**Which strain along [100] under uniaxial stress gives the volume per atom we want for Zr2TiWSi4 (Pm)**

This search looks for the strain along [100] under uniaxial stress at which the volume per atom of Zr2TiWSi4 (Pm) hits 15.97 Å³ to within 0.01 Å³, using SevenNet-l3i5 as implemented in SevenNet 0.13.0. The setup allows runs at -2.4, -1.6, -0.8 and 0 % and at nothing in between.

We start at 0 % and get 16.07 Å³. The value so far is too high. Since stretching a crystal usually gives it more volume, the next setting to try is -0.8 %, which gives 16.02 Å³.

A linear estimate from the last two runs points to about -1.60 %. We run at the closest available setting, -1.6 %, and get 15.97 Å³. The result lies within the tolerance, and we stop the search at this point.